Among 11 crystals with the wurtzite structure, one with a minimum optical phonon frequency of 142.3 cm⁻¹ to within 2.0 cm⁻¹ is sought. Each candidate in turn is calculated with PBE+D3 in CP2K. The mean nearest-neighbour distance of every candidate is known from previous calculations and is collected in the following table.

| candidate | mean nearest-neighbour distance (Å) |
|---|---|
| InAs | 2.6633 |
| InN | 2.1816 |
| CdTe | 2.8412 |
| AlAs | 2.4672 |
| LiF | 1.8666 |
| GaSb | 2.6772 |
| LiBr | 2.5041 |
| AlSb | 2.6816 |
| LiCl | 2.3525 |
| CdS | 2.5517 |
| HgTe | 2.8525 |

For crystals with the wurtzite structure, previous results indicate that the minimum optical phonon frequency is mostly lower where the mean nearest-neighbour distance is larger. The search uses this to select candidates.

First, LiCl is calculated. Its minimum optical phonon frequency comes out as 71.6 cm⁻¹. Since the value is too low, LiF is chosen next for its smaller mean nearest-neighbour distance of 1.8666 Å. It yields 143.7 cm⁻¹. It is thus the crystal that was looked for.